My question here is simple: what biaxial strain in the (010) plane brings the volume per atom of MgGeO3 (Cmcm) to 9.330 Å³, give or take 0.030 Å³? To find out, I ran PBEsol calculations in the unnamed code. I could only run the calculations at -2, -1, 0, +1 and +2 %, so the answer has to come from those settings.

My first run, at −2 %, gives 8.893 Å³. So far the value was too low. It is well established that stretching a crystal usually gives it more volume, so the next setting to try was 0 %, and it gave 9.176 Å³. Fitting a straight line to the last two runs points to about +1.1 %. The nearest setting, +1 %, gives 9.320 Å³. That result lies within the tolerance, so three runs were all it took.